For Al3As2P (Imm2), the question is which pressure yields a volume per atom of 22.1 Å³, within 0.1 Å³. The answer is sought through PBEsol calculations performed with VASP. Only the settings 0, 1.5, 3 and 6 GPa are accessible to the calculations.

At 1.5 GPa, the initial calculation yields 21.7 Å³. At this stage the result is too low. It is known that pressure lowers the volume per atom. The search therefore moves to 0 GPa, where the value is 22.1 Å³. The target is thereby reached within the tolerance, which ends the search after a total of two runs.